The task is to find, among 11 films with (10-10) faces, a crystal whose electron affinity is 4.246 eV, with a tolerance of 0.100 eV. Each candidate is calculated in turn using PBEsol in VASP 6.6.1. The calculations use structures that had previously been relaxed with PBE.

For each candidate, the band gap is already known from previous calculations. These values are collected below.

```
candidate	crystal structure	film	band gap (eV)
Cs2BrCl(10-10)	R-3m	7.4 Å	3.70
K2Si2Pb2O7(10-10)	P-3	14.9 Å	3.07
CdSe(10-10)	wurtzite	3.8 Å	1.69
CuCl(10-10)	wurtzite	10.0 Å	1.24
Li3YBi2(10-10)	P-3m1	8.1 Å	0.21
HgSe(10-10)	P3_221	8.7 Å	1.07
Pb3Te2S(10-10)	P-3m1	11.7 Å	0.39
CdS(10-10)	P6_3mc	7.3 Å	1.34
InN(10-10)	wurtzite	15.5 Å	0.16
BN(10-10)	wurtzite	13.3 Å	3.77
MgZn3O4(10-10)	–	11 Å, Mg at the surface	1.18
```

For films with (10-10) faces, previous results indicate that the electron affinity is mostly smaller where the band gap is larger. The search makes use of this when choosing the next crystal.

The first candidate is HgSe(10-10), whose electron affinity comes out as 4.552 eV. Since the value exceeds the target, the next candidate should have a larger band gap. This is CuCl(10-10), at 1.24 eV, which yields 4.231 eV. This crystal meets the requirement, and the search is complete.